Candidates are drawn from 14 crystals with the wurtzite structure, and for each in turn the band gap is calculated with LDA in FLEUR. The aim is a value of 1.608 eV, within 0.060 eV. The calculations start from structures relaxed beforehand with r2SCAN. The following table gives the known mean atomic mass of every candidate.

| candidate | mean atomic mass (u) |
|---|---|
| CdS | 72.23 |
| GeSn | 95.67 |
| CdSe | 95.69 |
| AlN | 20.49 |
| InN | 64.41 |
| TaN | 97.48 |
| GaP | 50.35 |
| InSb | 118.29 |
| InP | 72.90 |
| CuCl | 49.50 |
| YSe | 83.94 |
| SiGe | 50.36 |
| NbN | 53.46 |
| BP | 20.89 |

Among crystals with the wurtzite structure, a higher mean atomic mass has mostly gone with a smaller band gap in earlier results, and the choice is guided by this.

For TaN, the first candidate, the band gap comes out at 0.000 eV. The value lies below the target, so NbN, whose mean atomic mass of 53.46 u is lower, is calculated next, giving 0.000 eV. The result falls short of the target. The next candidate is therefore AlN, whose mean atomic mass is lower at 20.49 u, and it yields 4.268 eV. The straight line through the two most recent results meets the target at a mean atomic mass of about 41.04 u. Nearest of the rest is CuCl, at 49.50 u, with a result of 0.484 eV. With the result below the target, BP follows, having a mean atomic mass of 20.89 u, which is lower. Its result is 0.917 eV. Outcome: no match found. The results gathered, taken together with the rule that steered the search, place the mean atomic mass of the wanted crystal between 20.49 u and 20.89 u. No remaining candidate has a mean atomic mass in that interval. Closest result: BP, with 0.917 eV.